Among 13 crystals that contain gallium, we look for one with a formation energy of -0.1388 eV/atom, within 0.0100 eV/atom. The formation energy is calculated with PBE using CP2K 2026.2, for one candidate after another. The following table shows the mean nearest-neighbour distance of the candidates, as found in earlier calculations.

| candidate | mean nearest-neighbour distance (Å) |
|---|---|
| AlGaIn2Sb4 (Pmm2) | 2.758 |
| GaIr2Sn (P-6m2) | 2.634 |
| AlGa4P5 (I-4m2) | 2.385 |
| AlGa7Sb2As6 (R3) | 2.502 |
| Sc2Ga2SbAsP2 (Pmm2) | 2.515 |
| Al4GaIn2As7 (Imm2) | 2.513 |
| Ga5InAs5N (P3m1) | 2.409 |
| GaAuTe2 (R3m) | 2.710 |
| Al2GaSb2As (Imm2) | 2.566 |
| Ga3AsP2 (P3m1) | 2.403 |
| AlGa3In4N8 (Pm) | 2.009 |
| AlGa3InN5 (Imm2) | 1.983 |
| SrLi2Ga2 (I4/mmm) | 2.745 |

In earlier results for crystals that contain gallium, the mean nearest-neighbour distance and the formation energy have mostly risen together, so that a larger mean nearest-neighbour distance usually means a higher formation energy. We follow this pattern when choosing the next candidate.

1. Our first choice is Sc2Ga2SbAsP2, and its formation energy turns out to be -0.5085 eV/atom.
2. As the value falls short of the target, a crystal with a larger mean nearest-neighbour distance is chosen next. This is AlGaIn2Sb4, at 2.758 Å, and the result is -0.1400 eV/atom.

With this result the search ends: this crystal is the one that was looked for.